Goal: find the biaxial strain in the (0001) plane at which In2CuSnO6 (P-6m2) has a volume per atom of 12.64 Å³ (±0.01 Å³). All runs used PBEsol in VASP. Runs are only available at -1, -0.5, 0, +0.5 and +1 %.

A first run at −0.5 % gives 12.46 Å³. The value is too low, and since stretching a crystal usually gives it more volume, the next run uses 0 %. It gives 12.52 Å³. A straight line through the last two runs reaches the target at about +1.00 %. The nearest available setting is +1 %, which gives 12.64 Å³. That meets the target of 12.64 Å³ within the tolerance, so no further runs are needed.